# Searching crystals that contain zinc for a wanted shear modulus

The task is to pick, from 16 crystals that contain zinc, one with a shear modulus of 20 GPa, allowing 3 GPa either way. The shear modulus of each candidate is calculated with vdW-DF-C09 in SIESTA, one at a time. The following table gives, for each candidate, the volume per atom found in earlier calculations.

| candidate | volume per atom (Å³) |
|---|---|
| LiZnP (half-Heusler) | 15.56 |
| Zn2AsI (R3m) | 26.10 |
| ZnAg (CsCl type) | 15.14 |
| Zn3CuO4 (Pm-3m) | 9.49 |
| ZnSiN2 (R3m) | 10.56 |
| ZnCu3O4 (Pm-3m) | 9.30 |
| HfZn2 (cubic Laves) | 15.75 |
| ZnCl2 (R-3m) | 20.49 |
| LiZnN (half-Heusler) | 9.66 |
| Zn2SeS (R3m) | 20.70 |
| Sc2Zn2S5 (P-3m1) | 18.36 |
| ZnO (wurtzite) | 11.84 |
| Ca4ZnCdN4 (Cmmm) | 16.20 |
| Zn2SeS (P-4m2) | 20.71 |
| ScZnGe (P-62m) | 17.08 |
| ZnNiBi2 (P-3m1) | 21.55 |

Earlier results for crystals that contain zinc show that those with a larger volume per atom mostly have a lower shear modulus. We used this to guide our choice of candidates.

1. Our first choice is ZnSiN2, with a calculated shear modulus of 91 GPa.
2. That lies above the target, so we move to Zn2SeS (P-4m2), which has a larger volume per atom of 20.71 Å³. The calculation gives 19 GPa.

So this is the crystal that was sought, and the search ends at this point.